## Screening crystals of space group Imm2 for a desired minimum optical phonon frequency

The aim is to identify which of 12 crystals of space group Imm2 has a minimum optical phonon frequency of 127.2 cm⁻¹, to within 4.0 cm⁻¹. The minimum optical phonon frequency is calculated with r2SCAN in the unnamed plane-wave code, one candidate at a time.

The following table lists the bulk modulus of the candidates, taken from earlier calculations.

| candidate | bulk modulus (GPa) |
|---|---|
| Cu2GeTe3 | 55 |
| Sr2Ca2As2O | 53 |
| ZnHg2Te3 | 43 |
| TaNbP2 | 204 |
| Sr2Ca2Sb2O | 44 |
| Ga2InN3 | 175 |
| TaVN2 | 350 |
| CuSi2P3 | 106 |
| TaNbBi2 | 121 |
| AlGaInP3 | 81 |
| GaIn2AsN2 | 112 |
| TaNbSb2 | 139 |

As earlier results for crystals of space group Imm2 show, those with a higher bulk modulus mostly have a higher minimum optical phonon frequency as well, and this relationship informs the order in which candidates are examined.

1. The search begins with GaIn2AsN2, for which the calculation gives 92.7 cm⁻¹.
2. The result is below the target, which points to a crystal with a higher bulk modulus. For Ga2InN3, with a bulk modulus of 175 GPa, the value obtained is 129.4 cm⁻¹.

With this result, the crystal sought has been found, the target of 127.2 cm⁻¹ having been met after two runs.